This section searches 12 crystals of space group R-3 for one with a band gap of 1.1 eV, within 0.1 eV, calculating one candidate at a time with PBEsol in GPAW 26.7.0. From earlier calculations, the formation energy of every candidate is already known, as listed below.

| candidate | formation energy (eV/atom) |
|---|---|
| Ba2LaTaO6 | −3.14 |
| AlInSe3 | −0.64 |
| ZrWH2O6 | −1.99 |
| Sb3Se8 | −0.05 |
| PdPt3As8 | −0.49 |
| MgHfF6 | −3.69 |
| CdTiO3 | −2.33 |
| NbAl10Mo | −0.24 |
| IrRu3Se8 | −0.45 |
| TaW6 | −0.05 |
| ZnMoO3 | −1.64 |
| Y2TeO6 | −2.54 |

Earlier results for crystals of space group R-3 show that those with a higher formation energy mostly have a smaller band gap. This guides the choice of candidates. The first candidate is Ba2LaTaO6, with a band gap of 3.6 eV. The next candidate, ZnMoO3, has a higher formation energy (−1.64 eV/atom), as the last result was too high. It gives 0.0 eV. Next is ZrWH2O6, with a formation energy of −1.99 eV/atom, closest among the remaining candidates to the estimate of −2.10 eV/atom from a straight line through the last two results. It gives 2.0 eV. For a target of 1.1 eV, the expected formation energy range is −1.99 eV/atom to −1.64 eV/atom, given the results so far and the rule that steered the search. Among the candidates not yet tried, none lies in it. The closest computed value is 2.0 eV, belonging to ZrWH2O6.